The aim is the biaxial strain in the (10-10) plane that brings the static permittivity of Ga2O3 (R-3c) to 13.7 within 0.1. The calculations use r2SCAN in the unnamed plane-wave code. Calculations are available only at -3.6, -2.4, -1.2 and 0 %.

The calculation at 0 %, the starting point, gives 14.2. At the extreme setting the first result was too high, which leaves settings on one side only. The next run, at -2.4 %, gave 13.3. A straight line through the two most recent points meets the target near -1.3 %. The run at -1.2 %, the nearest possible setting, yields 13.7. With this, the search for 13.7 is complete after three runs.

The table below lists every run described above, in chronological order.

| strain (%) | static relative permittivity |
|---|---|
| 0 | 14.2 |
| -2.4 | 13.3 |
| -1.2 | 13.7 |